# Screening crystals that contain boron for a target net spin moment per atom

Sequential PBE calculations in VASP are used to identify, among 11 crystals that contain boron, a crystal with a net spin moment per atom of 1.023 μB within 0.030 μB. Previously calculated densities of states near the Fermi level for all candidates are as follows.

| candidate | DOS within 0.2 eV of the Fermi level (states/eV per atom) |
|---|---|
| TmMn2B2C (I4/mmm) | 1.53 |
| FeCoB (Ima2) | 0.68 |
| Mg2MnB6 (C2/m) | 0.30 |
| Fe3NiB4 (Pm) | 0.58 |
| FeCo3B2 (Fmm2) | 0.99 |
| CrFeBP (Pmn2_1) | 0.61 |
| FeNiB2 (I-4m2) | 0.60 |
| CoPdB (Fmmm) | 0.88 |
| CoNi2PtB2 (Fmm2) | 0.64 |
| FePtB (Fmmm) | 0.61 |
| FeMoB2 (I4_1md) | 0.45 |

Candidates are ordered using a trend found earlier for crystals that contain boron, in which a higher density of states near the Fermi level mostly goes with a larger net spin moment per atom. For CrFeBP, the first candidate, the calculated net spin moment per atom is 0.452 μB. The last value lies below the target. Moving to a higher density of states near the Fermi level, FeCo3B2 (0.99 states/eV per atom) is calculated, and 0.892 μB is obtained. The value falls short of the target. TmMn2B2C, whose density of states near the Fermi level is higher at 1.53 states/eV per atom, is calculated next. It gives 1.045 μB. This is the crystal that was sought, and the search ends.